This section follows a search among 15 crystals of space group Ima2 for a density of 2.105 g/cm³, within 0.300 g/cm³, in which the candidates are calculated one at a time with PBEsol in GPAW 26.7.0.

For guidance we have the mean atomic mass of each candidate, which is known in advance and given in the following table.

```
candidate   mean atomic mass (u)
KHClF                         24
Al3InSbAs3                    68
CoPdB                         59
CO2                           15
PtSnSeS3                      81
FeCoB                         42
SiO2                          20
CoPtB                         88
GeO2                          35
In2TeS                        97
TiCrCuTe4                     96
Na3AlSeC                      31
TiCrCuSe4                     68
CsHClF                        47
FeNiB                         42
```

For crystals of space group Ima2, earlier results suggest a simple guide: a higher mean atomic mass usually comes with a higher density. The choice of candidates follows this rule.

We begin with Al3InSbAs3, for which the calculation gives 4.399 g/cm³. This is too high, so a crystal with a lower mean atomic mass comes next: CsHClF, whose mean atomic mass is 47 u. It gives 3.241 g/cm³. On a linear estimate from the last two results, the target corresponds to a mean atomic mass of roughly 26 u. The closest remaining candidate is KHClF, at 24 u, which yields 2.059 g/cm³. The value lies within the tolerance, so this is the crystal the search was meant to find.